**Tuning the lattice parameter b of Ga2O3 (C2/m) through the share of Ga replaced by Al**

Which share of Ga replaced by Al brings the lattice parameter b of Ga2O3 (C2/m) to 3.086 Å, give or take 0.007 Å? The answer comes from MACE-MPA-0 calculations in MACE. No values are stored for settings other than 0, 25, 50, 75 and 100 %.

At 75 %, the starting run gives 2.979 Å. Too low so far. A single point cannot tell which way the value moves, so another run is made at 25 %, giving 3.035 Å.

Moving the same way, only further, the next run is at 0 % and gives 3.083 Å. That result is close enough to 3.086 Å, and the search stops after three runs.